We want the thickness of a film with (010) faces at which Ba3P4 (Fdd2) has an electron affinity of 2.24 eV, give or take 0.03 eV, and find it with r2SCAN in the unnamed plane-wave code. The runs are restricted to 4.6, 9.2, 13.8 and 18.3 Å. No other settings can be used.

Starting at 4.6 Å, the result is 1.56 eV. The first run used the setting at one end of the range, and its value came out too low. That leaves only the settings on one side, so 9.2 Å is tried next. It gives 1.98 eV. Right direction, not far enough: the next run goes on to 18.3 Å and gives 2.25 eV. The result lies within the tolerance, which ends the search after three runs.